Target effective hole mass 1.507 mₑ, tolerance 0.050 mₑ, among 10 crystals that contain sodium. Calculations one candidate at a time, PBE+D3(BJ) in Quantum ESPRESSO 7.5.

Known minimum direct gap per candidate, taken from previous calculations:

<table>
<tr><th>candidate</th><th>minimum direct gap (eV)</th></tr>
<tr><td>NaH (rock salt)</td><td>4.77</td></tr>
<tr><td>Na2Be2SbAs (P-6m2)</td><td>1.16</td></tr>
<tr><td>Na4SrSe2F2 (P4/mmm)</td><td>1.55</td></tr>
<tr><td>Na3Sb (Fm-3m)</td><td>0.62</td></tr>
<tr><td>Na4SrTe2F2 (P4/mmm)</td><td>0.84</td></tr>
<tr><td>NaAuICl (Pmm2)</td><td>1.28</td></tr>
<tr><td>Na2MgF4 (I4/mmm)</td><td>6.03</td></tr>
<tr><td>NaLiHgTe2 (P-4m2)</td><td>0.39</td></tr>
<tr><td>NaSbTe2 (P3m1)</td><td>0.50</td></tr>
<tr><td>NaI (rock salt)</td><td>3.78</td></tr>
</table>

Among crystals that contain sodium, those with a larger minimum direct gap have mostly had a larger effective hole mass in earlier results. The choice follows this trend.

First run on Na3Sb: 0.180 mₑ.

Since the value is below the target, NaI follows, with its larger minimum direct gap of 3.78 eV. It gives 0.743 mₑ.

A larger minimum direct gap should raise the result. Candidate NaH (4.77 eV) gives 1.477 mₑ.

This crystal is the one sought. Search complete.